Finding a crystal with a set mean nearest-neighbour distance among crystals of three elements

To find which of 14 crystals of three elements reaches a mean nearest-neighbour distance of 2.3851 Å within 0.0300 Å, we ran PBE calculations in the unnamed plane-wave code, one candidate at a time. Each candidate's mean atomic mass was available before the search:

| candidate | structure | mean atomic mass (u) |
|---|---|---|
| Cu2SiO3 | Cmc2_1 | 33.9 |
| Ga5In3N8 | P3m1 | 50.3 |
| Mg4HgO5 | R-3m | 37.8 |
| TiNiO3 | R3c | 30.9 |
| ZrTi3O8 | C222 | 30.2 |
| TaVC2 | P4/mmm | 64.0 |
| NbTeS | F-43m | 84.2 |
| HfGeO4 | I4_1md | 52.5 |
| MnCo2Ni | Pmm2 | 57.9 |
| ZnNi3O4 | Pm-3n | 38.2 |
| Zr2Pb3Se7 | I4/mmm | 113.1 |
| TaNbC | P2_1/m | 95.3 |
| MnRuO3 | R3c | 40.8 |
| Tl3AsSe3 | R3m | 132.1 |

Earlier results for crystals of three elements showed that those with a higher mean atomic mass mostly have a larger mean nearest-neighbour distance. This guided the choice of candidates.

The first candidate was Cu2SiO3, and its mean nearest-neighbour distance came out as 1.7211 Å. The result fell short of the target, so we went to TaNbC, whose mean atomic mass of 95.3 u is higher. It gave 2.1946 Å. A straight line through the last two results put the target at a mean atomic mass of about 120.0 u. The nearest remaining candidate was Zr2Pb3Se7 (113.1 u), which gave 2.7496 Å. The search ended without a match. Based on the results so far and the rule that guided the search, the wanted crystal should have had a mean atomic mass between 95.3 u and 113.1 u, but none of the untried candidates fell in that range. The closest result was that of TaNbC, at 2.1946 Å.